Finding the biaxial strain in the (001) plane that gives SiGeO4 (Cmmm) a chosen density

Using UPET with PET-OMat-S, we search for the biaxial strain in the (001) plane at which SiGeO4 (Cmmm) reaches a density of 5.03 g/cm³, within 0.01 g/cm³. Calculations are available only at the following settings: -1.5, -0.75, 0, +0.75 and +1.5 %.

A first run at 0 % yields 5.14 g/cm³. The value so far is too high. Since stretching a crystal usually lowers its density, the next setting should lie on the side this indicates, so we try +0.75 %. It gives 5.08 g/cm³. From a straight line through the two most recent results, the target lies at about +1.38 %. So the next run is at +1.5 %, the nearest available setting. It gives 5.03 g/cm³. That is close enough to 5.03 g/cm³, and the search stops after three runs.